**Target uniaxial stress for MgF2 (rutile): a scan over strain along [001] under uniaxial stress**

At which strain along [001] under uniaxial stress does MgF2 (rutile) have a uniaxial stress of 3.5 GPa, to within 0.4 GPa? We address this with LAK calculations in VASP. Runs were possible only at the settings -2, -1, +1 and +2 %.

A first calculation at −1 % returns −1.8 GPa. The result so far is too low. It is known that more stretching needs more tensile stress. The next run therefore uses +1 %. It gives 1.8 GPa. Fitting a straight line to the last two runs points to about +1.9 %. We take +2 % as the nearest option. The result is 3.5 GPa. The result is within the tolerance. No further runs are needed.